The aim is to find, among 12 crystals that contain boron, a crystal whose minimum direct gap is 5.184 eV to within 0.100 eV. Each candidate is calculated in turn with rev-vdW-DF2 using VASP.

For each candidate, the volume per atom is known from previous calculations and is shown below.

```
candidate,volume per atom (Å³)
BN (NiAs type),5.425
B3AsN2 (R32),13.272
AlGa2BN4 (P-42m),9.700
BAs (P3m1),18.302
AlB5P3N3 (P-6m2),12.898
AlB5As6 (Pm),15.352
Al2B4As3N3 (Amm2),15.098
B2CS (P3m1),9.779
ScB3N4 (Pm),8.183
BP (R3m),15.940
Al4B4PN7 (Pmm2),12.246
B2PN (Amm2),12.234
```

Earlier results for crystals that contain boron show that those with a larger volume per atom mostly have a smaller minimum direct gap, which helps guide the choice of the next candidate. Starting with AlGa2BN4, the calculation gives 2.860 eV. The value falls short, so the next choice is BN, whose volume per atom of 5.425 Å³ is smaller. Its result is 5.164 eV. That matches the target of 5.184 eV, and the search ends after two runs.